We want the biaxial strain in the (010) plane at which the mean nearest-neighbour distance of NiPt3Si4 (Pm) comes to 2.3975 Å, give or take 0.0010 Å. Calculations with PBE in CP2K should tell us. The settings available for runs are -2, -1, 0, +1 and +2 %, and only those.

Our first run is at 0 %. It comes out at 2.3914 Å. So far the result is too low. We know that stretching a crystal usually moves its atoms apart, so that points to +1 % as the next setting. It gives 2.3971 Å. That result is within the tolerance, which wraps up the search after two runs.